## Search among crystals of four elements for a given elastic constant C13

The question is which of 11 crystals of four elements has an elastic constant C13 of 30 GPa, within 5 GPa. I calculate the elastic constant C13 with PET-OMAD-S in UPET 0.3.1, one candidate at a time.

Earlier calculations give the volume per atom for each candidate, as follows.

| candidate | structure | volume per atom (Å³) |
|---|---|---|
| Mg3CdTeS3 | P3m1 | 25.5 |
| BaHfAg2Sb4 | P4mm | 25.2 |
| Cs2SrSnCl6 | P4/mmm | 34.5 |
| Cs3Rb2I3Br2 | I4/mmm | 49.3 |
| RbTi2PC | P4mm | 22.6 |
| Cd2Hg2SeS3 | P3m1 | 25.9 |
| YAl2GaN4 | P-42m | 12.4 |
| Sc2AlGaN4 | P4/mmm | 10.2 |
| CdHgTeSe | P3m1 | 31.4 |
| NbWSiC | R3m | 13.3 |
| Zr3Hf2NbN6 | P3m1 | 11.4 |

Earlier results for crystals of four elements show that those with a larger volume per atom mostly have a lower elastic constant C13. This relation guides the choice among the candidates.

I began with Zr3Hf2NbN6. Its elastic constant C13 comes out as 137 GPa.

Above the target, so next comes CdHgTeSe, whose volume per atom is larger at 31.4 Å³. It gives 31 GPa.

This is the crystal I was looking for, so the search ends here.